### Looking among crystals that contain lutetium for a given mean nearest-neighbour distance

Aim: find which of 11 crystals that contain lutetium reaches a mean nearest-neighbour distance of 2.49 Å, give or take 0.04 Å. Method r2SCAN, program VASP, one crystal at a time.

The mean atomic mass is already known for every candidate:

| candidate | mean atomic mass (u) |
|---|---|
| LuPt2Si2 (I4/mmm) | 124.26 |
| LuNi2Si2 (I4/mmm) | 69.71 |
| LuCd (CsCl type) | 143.69 |
| Lu3InO6 (Pm) | 73.57 |
| LuTaO4 (Immm) | 69.99 |
| CsLuSeS (P2_1/m) | 104.73 |
| LuYN2 (P-3m1) | 72.97 |
| LuVPb2O6 (P4/mmm) | 73.63 |
| LuPd2Si2 (I4/mmm) | 88.80 |
| LuMgNO (P4/mmm) | 57.32 |
| LuGaO3 (C2/m) | 58.54 |

My choice follows earlier results for crystals that contain lutetium, in which a higher mean atomic mass mostly came with a larger mean nearest-neighbour distance. I start with LuMgNO: 2.23 Å. Since the value is too low, I pick LuVPb2O6, whose mean atomic mass is higher at 73.63 u. Result: 2.13 Å. For LuVPb2O6 the value went the wrong way despite its mean atomic mass, so the rule of thumb does not hold every time. The search continues. Since the value is too low, I pick CsLuSeS, whose mean atomic mass is higher at 104.73 u. Result: 2.94 Å. Linear estimate: a mean atomic mass of about 87.45 u. Among the remaining crystals LuPd2Si2 comes closest at 88.80 u. It gives 2.51 Å. This is the crystal sought. Search finished after four runs.